# Searching crystals that contain copper for a given formation energy

Here the aim is to find, among 10 crystals that contain copper, one with a formation energy of -0.3487 eV/atom, within 0.0300 eV/atom. The calculations use rev-vdW-DF2 in VASP 6.6.1 and cover one candidate at a time.

For each candidate, the mean nearest-neighbour distance is already known from earlier calculations. The following table gives these values.

| candidate | mean nearest-neighbour distance (Å) |
|---|---|
| CuSnO2 (P4mm) | 2.03 |
| CrCuP2S6 (C2) | 2.13 |
| CuGeO2 (P4/nmm) | 1.97 |
| CuSn2SbCl8 (P4mm) | 2.60 |
| Co3Ni2Cu (P-3m1) | 2.46 |
| CuGeO2 (Cmc2_1) | 1.93 |
| CdCuGe2O4 (P4mm) | 2.07 |
| Cu2SeS (P3m1) | 2.29 |
| NiCuTeSe (Pmm2) | 2.44 |
| Cu2Br2O (Pmmm) | 2.15 |

Earlier work on crystals that contain copper gives a rule. A larger mean nearest-neighbour distance mostly means a higher formation energy. The search follows this rule.

1. The search begins with Co3Ni2Cu, which gives 0.0147 eV/atom.
2. This lies above the target. A crystal with a smaller mean nearest-neighbour distance is tried next: Cu2SeS, at 2.29 Å. The result is -0.2143 eV/atom.
3. A straight line through the last two results puts the target at a mean nearest-neighbour distance of about 2.19 Å. Of the candidates left, Cu2Br2O comes nearest, at 2.15 Å. It gives -0.3598 eV/atom.

That matches the target. No further crystal needs to be checked.